The pressure giving Si2GeSnO8 (Pm) a minimum direct gap of 2.123 eV (within 0.020 eV) is sought. Each run uses PBE in VASP. Runs are available only at 0, 2.5, 5 and 7.5 GPa.

At 0 GPa: 1.984 eV. Result of the first run is below the target. That run already sat at the limit of the range, so the search can only move one way. 5 GPa gives 2.232 eV. From a linear fit to the last two runs, target near 2.8 GPa. Closest setting 2.5 GPa gives 2.110 eV. This is within the tolerance around the target of 2.123 eV, so the search ends here after three runs.